**Search among crystals that contain aluminium by maximum zone-centre phonon frequency without LO shift**

A maximum zone-centre phonon frequency without LO shift of 273 cm⁻¹, within 20 cm⁻¹, is the target for a search among 10 crystals that contain aluminium. Each candidate is calculated in turn with MACE-MPA-0 in MACE.

The table below lists the mean nearest-neighbour distance of each candidate, taken from earlier calculations.

<table>
<tr><th>candidate</th><th>structure</th><th>mean nearest-neighbour distance (Å)</th></tr>
<tr><td>YAl2Ga2InP6</td><td>Cm</td><td>2.414</td></tr>
<tr><td>AlNi2AgTe4</td><td>I-42m</td><td>2.559</td></tr>
<tr><td>MnZnAl9Mo</td><td>P-6m2</td><td>2.630</td></tr>
<tr><td>Ti3AlC</td><td>Pm-3m</td><td>2.249</td></tr>
<tr><td>AlNiCu</td><td>P3m1</td><td>2.470</td></tr>
<tr><td>TiAlMo2</td><td>Heusler</td><td>2.712</td></tr>
<tr><td>AlCuPt</td><td>P3m1</td><td>2.545</td></tr>
<tr><td>AlNO4</td><td>P3_221</td><td>1.449</td></tr>
<tr><td>Al3In2As3N2</td><td>R3m</td><td>2.263</td></tr>
<tr><td>LaTiAl2O6</td><td>P4/mmm</td><td>1.996</td></tr>
</table>

The choice is guided by earlier results for crystals that contain aluminium, in which a larger mean nearest-neighbour distance mostly came with a lower maximum zone-centre phonon frequency without LO shift. A value of 310 cm⁻¹ is calculated for the first candidate, AlNiCu. With the result too high, AlCuPt is calculated next, as its mean nearest-neighbour distance of 2.545 Å is larger. The value obtained is 335 cm⁻¹. The value obtained for AlCuPt moved in the wrong direction, so the mean nearest-neighbour distance alone does not decide the outcome. Further candidates are calculated. A larger mean nearest-neighbour distance is sought because the last value is too high. The candidate MnZnAl9Mo (2.630 Å) is taken and gives 302 cm⁻¹. A straight-line estimate through the last two results gives a mean nearest-neighbour distance of about 2.705 Å. The nearest remaining candidate, TiAlMo2 at 2.712 Å, yields 276 cm⁻¹. The crystal sought is thereby found, and no further candidates are examined.